Which of the crystals that contain sulfur has the longitudinal speed of sound we want

Here there are 12 crystals that contain sulfur, and the goal is the one whose longitudinal speed of sound comes to 3.5 km/s, within 0.1 km/s. Each candidate is calculated separately with MACE-MPA-0, using MACE 0.3.16.

Here is the mean atomic mass for each candidate, known before we start:

```
candidate     structure  mean atomic mass (u)
NaAl2Ag3B2S8         C2                  42.4
Ge2Sn4Se3S3        P2/m                  79.4
ZrSO              P2_13                  46.4
NbAg3S4           P-43m                  68.1
VGeS4            I4_1md                  42.0
MnPb2S3            C2/m                  94.3
Zn2Cd4Se5S         P3m1                  83.9
InCdSbS             R3m                  95.3
Mg2InCuS4         I-42m                  44.4
Cu2SiGeAs2S2        R3m                  55.2
Sc2Ni3S2           R-3m                  47.2
Hf2TeS3            Ima2                  96.8
```

We lean on earlier results for crystals that contain sulfur here, which show that those with a higher mean atomic mass mostly have a lower longitudinal speed of sound. The first calculation is for ZrSO, and the result is 6.5 km/s. We're above the target, so we pick Hf2TeS3, whose mean atomic mass of 96.8 u is higher. That gives 3.2 km/s. Drawing a straight line through the last two points, the target should sit near a mean atomic mass of 92.2 u. The closest remaining candidate is MnPb2S3, at 94.3 u, which gives 3.5 km/s. That matches the target of 3.5 km/s, so this is the crystal the search was after.